This search looks through 12 crystals of four elements for a density of 2.74 g/cm³, within 0.20 g/cm³. I ran PBE calculations in VASP for one candidate after another. For every candidate, the mean atomic mass was known beforehand. It is listed below.

```
candidate    structure  mean atomic mass (u)
HfSn2Pb3O9      P4/mmm                  78.8
Cd4Hg2Se3S3      P-3m1                  98.7
BaMgCd2O4       P4/mmm                  56.3
Ba2CoNiO5       P4/mmm                  52.5
CaNb2Sn3O9       P-3m1                  48.4
Au3PtSn2Bi2       P3m1                 180.2
K2TlRuF6         Fm-3m                  49.8
Cs4HBr2F          Cmmm                  88.9
LiOsSn2O6        Fm-3m                  53.1
TiSi2Ge4Sn      P222_1                  64.2
CsLiWO4            I-4                  55.4
Sr2P2CCl2         C2/m                  45.7
```

I guide the choice by a trend seen in earlier results for crystals of four elements: those with a higher mean atomic mass mostly have a higher density.

Starting candidate: Cd4Hg2Se3S3, result 7.26 g/cm³. The result is above the target. Next came Sr2P2CCl2, with a lower mean atomic mass of 45.7 u, which gave 2.75 g/cm³. This is the crystal the search was meant to find, and no further candidates need checking.